Using AM05 in Quantum ESPRESSO 7.5, we will calculate the band gap of 12 crystals of space group I-42d one by one until we find one at 6.036 eV, allowing a deviation of 0.200 eV. Before these calculations, the crystal structures had been relaxed with PBEsol.

Before starting, here is the mean atomic mass of each candidate, which is already known.

\begin{tabular}{lr}
\hline
candidate & mean atomic mass (u) \\
\hline
AgGaS2 & 60 \\
SnO2 & 50 \\
In2SbAs & 107 \\
MgHfAs2 & 88 \\
InCuSe2 & 84 \\
GeO2 & 35 \\
SnS2 & 61 \\
ZrS2 & 52 \\
GaAuS2 & 83 \\
MgSiSb2 & 74 \\
TiS2 & 37 \\
SiO2 & 20 \\
\hline
\end{tabular}

Since earlier results for crystals of space group I-42d show that a higher mean atomic mass mostly comes with a smaller band gap, the mean atomic mass gives us a hint about where to look.

The first candidate is In2SbAs, and its band gap comes out as 0.000 eV. That falls short, so the next candidate is SiO2, with a lower mean atomic mass of 20 u. Its result is 5.904 eV. This crystal matches the target, which ends the search after two runs.